Re2Mo2Se3S5 (Cm): the biaxial strain in the (100) plane required for a given density

The question was at which biaxial strain in the (100) plane the density of Re2Mo2Se3S5 (Cm) reaches 7.198 g/cm³, within 0.020 g/cm³. It was answered by calculations with PBE+D3(BJ) in the unnamed code. No runs can be made at settings other than 0, +1.2, +2.4 and +3.6 %.

A first run was made at 0 % and gave 7.434 g/cm³. It is known that stretching a crystal usually lowers its density. With the current value too high, the search was therefore moved to +2.4 %, where 7.194 g/cm³ was found.

With this result the target of 7.198 g/cm³ is reached within the tolerance, and the search was ended after two runs. An interpolation between the runs places exactly 7.198 g/cm³ at about +2.36 %.